For BN (P6_3/mmc), we look for the share of N replaced by P that gives a density of 2.35 g/cm³ within 0.02 g/cm³. The density is calculated with r2SCAN+rVV10, using VASP. Only the following settings can be used in a run: 0, 33.3, 66.7, 83.3 and 100 %.

Run 1 is at 66.7 % and gives 2.22 g/cm³. The value is below the target. With only one run we cannot tell which way to move, so we try 0 %. The result is 2.35 g/cm³. This is within the tolerance, so the search ends.